## Crystals of space group I-4 screened for a target formation energy

The aim is to identify, among 9 crystals of space group I-4, one whose formation energy equals -0.8446 eV/atom within 0.0900 eV/atom. Each candidate is calculated separately in SIESTA 5.4.2 using LDA. The table below shows the mean nearest-neighbour distance of each candidate, as obtained in earlier calculations.

| candidate | mean nearest-neighbour distance (Å) |
|---|---|
| AlGaCu2Te4 | 2.567 |
| Na4VO4 | 1.954 |
| AlCdAgHgTe4 | 2.680 |
| Mg4ZrGeO8 | 1.882 |
| CdCuAgGeTe4 | 2.602 |
| Li4VO4 | 1.809 |
| ZnGaInSe4 | 2.453 |
| ZnIn2Se4 | 2.490 |
| ZnGa2Se4 | 2.422 |

Among crystals of space group I-4, earlier results indicate that a larger mean nearest-neighbour distance mostly goes with a higher formation energy. The choice of candidates follows this trend.

ZnGaInSe4 is taken as the starting candidate, and its formation energy is found to be -0.5851 eV/atom. Too high, so ZnGa2Se4 is tried next, with a smaller mean nearest-neighbour distance of 2.422 Å. Its result is -0.6145 eV/atom. With the value too high, Na4VO4 is chosen next for its smaller mean nearest-neighbour distance of 1.954 Å. The calculation returns -2.0961 eV/atom. The search ends here without a match. Judging by the results obtained so far and by the rule that guided the search, the crystal sought should have a mean nearest-neighbour distance between 1.954 Å and 2.422 Å, yet none of the candidates not yet computed falls within that interval. The closest value found was that of ZnGa2Se4, at -0.6145 eV/atom.